I wanted to find the pressure at which MoP (WC type) has a lattice parameter c of 3.134 Å (tolerance 0.001 Å), so I ran MACE with MACE-MPA-0 at several settings. Runs are possible only at 0, 2.5, 5 and 10 GPa.

The first calculation was at 0 GPa. It came out at 3.142 Å. The value so far was too high. Since pressure usually shortens the lattice parameters, I knew which side to go to, and the next run at 2.5 GPa gave 3.134 Å. This is close enough to 3.134 Å, and the search ended with that run.